We look among 9 crystals of space group P-6m2 for one with a maximum zone-centre phonon frequency without LO shift of 190.7 cm⁻¹, within 20.0 cm⁻¹. The maximum zone-centre phonon frequency without LO shift is calculated with PET-MAD-S 1.6 in UPET 0.3.1, one candidate after another. Before the search begins, the mean atomic mass is known for all candidates. The values are listed below.

<table>
<tr><th>candidate</th><th>mean atomic mass (u)</th></tr>
<tr><td>W4MoN5</td><td>90</td></tr>
<tr><td>HfTiN2</td><td>64</td></tr>
<tr><td>Ba2Hf2P3F3</td><td>78</td></tr>
<tr><td>Pt4GeSn</td><td>162</td></tr>
<tr><td>Ca2Sc2As2C</td><td>47</td></tr>
<tr><td>BaPtSb</td><td>151</td></tr>
<tr><td>Pt4GePb</td><td>177</td></tr>
<tr><td>ZnAu5Pt6</td><td>185</td></tr>
<tr><td>Zr2W3N5</td><td>80</td></tr>
</table>

Among crystals of space group P-6m2, a higher mean atomic mass mostly goes with a lower maximum zone-centre phonon frequency without LO shift, as earlier results show. This tells us which candidates to try first.

We begin with Ca2Sc2As2C, whose maximum zone-centre phonon frequency without LO shift comes out at 397.5 cm⁻¹. The result lies above the target, and we therefore turn to a crystal with a higher mean atomic mass: W4MoN5, whose mean atomic mass is 90 u. It gives 500.3 cm⁻¹. With W4MoN5 the value moves away from the target, which shows that the mean atomic mass is not the only factor. We carry on with the search. We are above the target, so a crystal with a higher mean atomic mass comes next. For Pt4GePb, with 177 u, the value is 187.6 cm⁻¹. This crystal therefore meets the target of 190.7 cm⁻¹ within the tolerance, and the search ends after three runs.